Using PET-MAD-S 1.6 in UPET, the pressure was adjusted from run to run to bring the lattice parameter c of NbCu6Mo (P-6m2) to 4.141 Å, within 0.002 Å. The available settings are limited to 0, 2, 4 and 8 GPa.

At 0 GPa, the starting point, the result is 4.166 Å.

It is known that pressure usually shortens the lattice parameters. As the value at this point was too high, 4 GPa was chosen next and returned 4.141 Å.

At 4 GPa, with 4.141 Å, the target of 4.141 Å is met. The search took two runs.